### Searching oxygen vacancies for a chosen defect formation energy

Among 10 oxygen vacancies, we want one with a defect formation energy of 3.39 eV, give or take 0.20 eV. The calculations use SevenNet-l3i5 in SevenNet 0.13.0 and treat one candidate per run.

We start from the maximum shift of a host atom of the candidates, taken from earlier calculations and collected in the table below.

```
candidate   crystal structure                                               defect  max. shift of a host atom (Å)
Al2SiO5                  Pnma  O vacancy (next to 1 Al and 1 Si), cell of 31 atoms                          0.293
MgGeO3                    R-3                          O vacancy, cell of 39 atoms                          0.460
CaMgO2                   R-3m                          O vacancy, cell of 27 atoms                          0.032
Ti3PbO8                  Cmmm  O vacancy (next to 1 Pb and 2 Ti), cell of 23 atoms                          0.874
Al2Ga2GeO8               C2/m  O vacancy (next to 2 Al and 1 Ge), cell of 38 atoms                          0.222
PbCO4                  I4_1md            O vacancy (1-fold site), cell of 23 atoms                          0.807
BiAsO4                 P2_1/c            O vacancy (site 3 of 4), cell of 23 atoms                          0.233
Hf3SnO8                  Immm            O vacancy (site 1 of 3), cell of 23 atoms                          0.661
Ba2ScTaO6              P4/mmm           O vacancy (next to 2 Sc), cell of 29 atoms                          0.319
TiSi3O8                  Cmmm            O vacancy (site 2 of 3), cell of 23 atoms                          0.201
```

The search is guided by a trend seen in earlier results for oxygen vacancies. Those with a larger maximum shift of a host atom mostly have a lower defect formation energy.

1. The first candidate is the O vacancy in Al2Ga2GeO8, and its defect formation energy comes out as 5.05 eV.
2. Since the value is too high, we pick the O vacancy in MgGeO3, whose maximum shift of a host atom is larger at 0.460 Å. The calculation gives 4.97 eV.
3. That is too high, so the next candidate has a larger maximum shift of a host atom: the O vacancy in Hf3SnO8, with 0.661 Å. It gives 4.61 eV.
4. Too high, so we choose a larger maximum shift of a host atom. The next candidate is the O vacancy in Ti3PbO8 (0.874 Å), which gives 1.37 eV.
5. A straight line through the last two results puts the target at a maximum shift of a host atom of about 0.741 Å. Of the candidates left, the O vacancy in PbCO4 comes nearest (0.807 Å), and it gives 3.49 eV.

That settles it after five runs: this crystal is the one we were looking for.